## Search over biaxial strain in the (001) plane for a chosen strain normal to the plane of ZrO2 (Pca2_1)

Target: a strain normal to the plane of −0.6 % for ZrO2 (Pca2_1), within 0.1 %. Calculations with PBEsol in VASP 6.6.1 search over biaxial strain in the (001) plane. Available settings for runs: -1, -0.5, +0.5 and +1 %, and none in between.

A first calculation at −0.5 % yields 0.3 %. The current value is too high. As a crystal that is stretched in a plane usually gets thinner across it, the search steps to +1 % and obtains −0.6 %. This is within tolerance of the target, −0.6 %, and the search ends after two runs.